Our target is a density of 7.839 g/cm³ for BaSrHf2O6 (P4/mmm), with a tolerance of 0.020 g/cm³. The setting we vary is the biaxial strain in the (001) plane, and each run uses PET-OMAD-S in UPET. The available settings are -1.5, -0.75, 0, +0.75 and +1.5 %. Calculations at any other setting cannot be requested.

A first run at -0.75 % yields 8.119 g/cm³. So far the result is too high, and stretching a crystal usually lowers its density. The search therefore moves to 0 %, on the side that corrects this, and obtains 8.025 g/cm³. The linear estimate from the last two runs is about +1.48 %, so the next run is at +1.5 %, the nearest available setting. It gives 7.841 g/cm³. That is close enough to 7.839 g/cm³ to fall within the tolerance, and the search stops after three runs.